### Tuning the density of Li2SbH2Cl (Pm) by pressure

The question is at which pressure the density of Li2SbH2Cl (Pm) comes to 3.3 g/cm³ to within 0.1 g/cm³. It is answered by calculations with PBE in CP2K. The available settings are limited to 0, 2.5, 5 and 7.5 GPa, and each run uses one of these.

First setting: 0 GPa. Result: 2.5 g/cm³. At this stage the result is too low, and pressure raises the density. Setting 5 GPa is therefore run next. It gives 3.3 g/cm³. That lies within the tolerance, and no further runs are needed.